# Locating the biaxial strain in the (0001) plane at which HfSe2 (CdI2 type) reached the desired strain normal to the plane

We sought the biaxial strain in the (0001) plane at which HfSe2 (CdI2 type) had a strain normal to the plane of 1.0 %, within 0.1 %, and answered the question with LDA in SIESTA. Calculations could be performed at -3, -1.5, +1.5 and +3 %, and at these settings alone.

The value obtained in the first run, at +3 %, was -1.3 %.

So far the result had been too low. It is known that a crystal that is stretched in a plane usually gets thinner across it. The search therefore moved to +1.5 %, and this gave -0.6 %.

A linear estimate from the last two runs placed the target near -1.9 %. The run was made at the nearest available setting, -1.5 %, and gave 0.6 %.

The last two runs, joined by a straight line, pointed to about -2.5 %. The next run was therefore made at -3 %, the nearest setting available, and gave 1.2 %.

Neither of the neighbouring settings -3 % and -1.5 % gave a result within the tolerance, although the target of 1.0 % lay between them. Of the two, -3 % was closer, with 1.2 %. By a straight line between the results, the target corresponded to about -2.5 %.